Target: a band gap of 1.313 eV for SnSe (single layer), within 0.020 eV, to be reached by adjusting the biaxial strain in its plane. Runs use PBE in VASP. Calculations are available at 0, +1.2, +2.4 and +4.8 % and at no other settings.

A first calculation at +2.4 % yields 1.140 eV. The result lies below the target, so a second run at 0 % is needed to find the direction. It gives 0.937 eV. A straight line through the last two runs reaches the target at about +4.4 %. The nearest available setting is +4.8 %, which gives 1.307 eV. The run at +4.8 % gives 1.307 eV, which meets the target. Total: three runs.